Finding the pressure that gives Cs2CuAsBr6 (P4/mmm) a chosen mean nearest-neighbour distance

The aim here is to find the pressure at which Cs2CuAsBr6 (P4/mmm) has a mean nearest-neighbour distance of 2.81 Å, within 0.01 Å. The mean nearest-neighbour distance was calculated with PBEsol in VASP. Runs could be performed only at 0, 1.5, 3 and 6 GPa.

At 0 GPa, the first calculation yields 2.83 Å. At this point the value is too high. It is known that pressure usually brings the atoms closer together. Following this, we chose 3 GPa, which gives 2.76 Å. A straight line through the last two runs reaches the target at about 0.9 GPa. The nearest available setting is 1.5 GPa, which gives 2.80 Å. With this, the target of 2.81 Å is met within the tolerance, and the search is finished after three runs.